Goal of this workflow: a minimum direct gap of 0.755 eV (within 0.007 eV) for Al3GaSb4 (P-43m), reached by adjusting the pressure. Each run is a PBE calculation in VASP. The settings available for a run are 0, 1.5, 3 and 6 GPa, and nothing in between.

To begin, we calculate at 0 GPa. The result is 0.608 eV. With the first run at the end of the range already too low, every remaining candidate lies on one side. The workflow picks 1.5 GPa and obtains 0.693 eV. Going by a straight line through the two latest results, the target should be at roughly 2.6 GPa. So we take 3 GPa, the nearest available, and obtain 0.734 eV. That moved in the right direction, though not far enough. The next run is at 6 GPa, further on, and gives 0.753 eV. The result falls within the tolerance, which completes the search.

The runs described above are collected below in the order they were made.

| pressure (GPa) | minimum direct gap (eV) |
|---|---|
| 0 | 0.608 |
| 1.5 | 0.693 |
| 3 | 0.734 |
| 6 | 0.753 |